Which of 13 crystals of space group I4_1/amd has a band gap of 4.01 eV, within 0.20 eV? The band gap is calculated with LDA in VASP, one candidate at a time.

Values of the mean nearest-neighbour distance for all candidates come from earlier calculations and are shown here.

| candidate | mean nearest-neighbour distance (Å) |
|---|---|
| HfGeO4 | 1.8151 |
| HfTiO4 | 1.8338 |
| TiAl2 | 2.6918 |
| ThGeO4 | 1.8496 |
| LiAgH2 | 1.9777 |
| MoB | 2.0720 |
| Al | 2.6958 |
| HfSiO4 | 1.7006 |
| SnO2 | 2.0465 |
| YScN2 | 2.2538 |
| YAlN2 | 2.0296 |
| SiGeO4 | 1.6674 |
| LaSi2 | 2.5999 |

Since earlier results for crystals of space group I4_1/amd show that those with a larger mean nearest-neighbour distance mostly have a smaller band gap, the mean nearest-neighbour distance of each candidate offered a guide to where its band gap would lie.

Starting with HfTiO4, the calculation gives 3.58 eV. The result lies below the target. The next candidate therefore has a smaller mean nearest-neighbour distance: HfSiO4, at 1.7006 Å, which gives 5.42 eV. The last two results, joined by a straight line, point to a mean nearest-neighbour distance of about 1.8027 Å. Running HfGeO4 (1.8151 Å), the nearest remaining, gives 4.04 eV. The search ends here, as this crystal is the one that was looked for.